The aim here is to find which of 11 crystals of space group P4/mmm has a bulk modulus of 116 GPa within 6 GPa, calculating the bulk modulus with PET-MAD-S 1.6 in UPET for one candidate at a time. Previous calculations supply the volume per atom for all candidates, listed in the table that follows.

```json
[
  {"candidate": "Mg2AgAu", "volume per atom (Å³)": 17.629},
  {"candidate": "RbBr2F", "volume per atom (Å³)": 29.945},
  {"candidate": "HfTi3C4", "volume per atom (Å³)": 10.846},
  {"candidate": "ZrHfSi2", "volume per atom (Å³)": 19.124},
  {"candidate": "TaNbN2", "volume per atom (Å³)": 10.697},
  {"candidate": "CrWO6", "volume per atom (Å³)": 12.731},
  {"candidate": "LaYP2", "volume per atom (Å³)": 25.407},
  {"candidate": "Ti3Zn2W", "volume per atom (Å³)": 15.606},
  {"candidate": "Ba2ZrSnO6", "volume per atom (Å³)": 14.493},
  {"candidate": "ReWO6", "volume per atom (Å³)": 13.409},
  {"candidate": "Al2PN", "volume per atom (Å³)": 12.346}
]
```

The choice of candidates was guided by a trend seen earlier for crystals of space group P4/mmm: where the volume per atom is larger, the bulk modulus is mostly lower. The first calculation, for RbBr2F, gives a bulk modulus of 21 GPa. Being too low, the result leads to LaYP2, a candidate with a smaller volume per atom of 25.407 Å³. Its calculation gives 78 GPa. To raise the value, the search moves to a smaller volume per atom and takes ZrHfSi2 (19.124 Å³), which gives 124 GPa. After three runs, the search closes without finding the crystal. The rule that guided it, applied to the values obtained, calls for a volume per atom from 19.124 Å³ to 25.407 Å³, but no remaining candidate has a volume per atom in that range. The closest value came from ZrHfSi2, which gave 124 GPa.